Using VASP 6.6.1 with rev-vdW-DF2, we search for the biaxial strain in the (100) plane that brings the minimum direct gap of Ga3InSe4 (Cm) to 0.788 eV within 0.030 eV. Calculations are available only at -1.6, -0.8, 0 and +0.8 %.

The run at 0 % returns 0.432 eV. Since the result is too low and a single run fixes no direction, -1.6 % is tried next and gives 0.788 eV. With this result within tolerance, the search for 0.788 eV ends.